The question was which biaxial strain in the (0001) plane gave ZnCdHgS3 (P3m1) a maximum zone-centre phonon frequency without LO shift of 300.4 cm⁻¹, within 0.7 cm⁻¹. It was answered with calculations using PBE in VASP 6.6.1. The workflow allowed runs at -2, -1, 0, +1 and +2 % and at no other settings.

The search began at 0 %, which gave 305.9 cm⁻¹. As the value exceeded the target and one run could not show the direction, a second run was made at +1 %. It returned 303.0 cm⁻¹. From the last two runs, a linear estimate placed the target near +1.9 %. The nearest available setting, +2 %, gave 300.3 cm⁻¹. This met the target: at +2 % the value was 300.3 cm⁻¹, after three runs in total.